We want the share of P replaced by As at which AlGa3In2P6 (Cm) has a lattice parameter c of 9.8409 Å, within 0.0200 Å. The calculations for this are done with MACE-MPA-0 in MACE 0.3.16. The available settings are 0, 16.7, 50, 83.3 and 100 %, and runs can only be done at these values.

For a start, we try 100 %, which gives 9.9275 Å. Here is what we know so far: the first run used the end of the range, and its value is too high. The remaining settings all lie on one side of it. Trying 50 % next, we get 9.6912 Å.

If we draw a straight line through the last two results, it hits the target at about 82 %. We run the nearest available setting, 83.3 %, and get 9.8395 Å. This is close enough to 9.8409 Å: 83.3 % gives 9.8395 Å. In total, we made three runs.